Here we have 14 crystals of space group Pbam, and we want the one whose formation energy is -0.560 eV/atom, within 0.080 eV/atom. We'll compute formation energy candidate by candidate with PBE+U in VASP 6.6.1.

Here's the mean atomic mass of each candidate, which we already know:

```
candidate,mean atomic mass (u)
Gd3Pd4Bi8,171
Mn2Cr2Bi2O9,52
Gd2Dy2B5,77
V2Ga2Sb2O9,42
V2Rh4O9,44
Gd4B2C3,76
Gd5In4Pd2,133
Al2Fe2Bi2O9,49
GdWB4,64
Al2Fe2As2O9,31
GdCrB3C,42
MnPtPbO4,74
Al2Fe2Sb2O9,37
Al2Fe2Co2O9,29
```

Here's a helpful pattern: among crystals of space group Pbam, the mean atomic mass and the formation energy tend to rise together. A higher mean atomic mass mostly means a higher formation energy.

Starting with Mn2Cr2Bi2O9, the result is -1.856 eV/atom. This is too low. A crystal with a higher mean atomic mass is next. This is Gd5In4Pd2, with a mean atomic mass of 133 u. It gives -0.655 eV/atom. Too low. Next is Gd3Pd4Bi8, whose mean atomic mass is higher at 171 u, and it gives -0.543 eV/atom. This one meets the target of -0.560 eV/atom within the tolerance, which makes it the crystal we were after.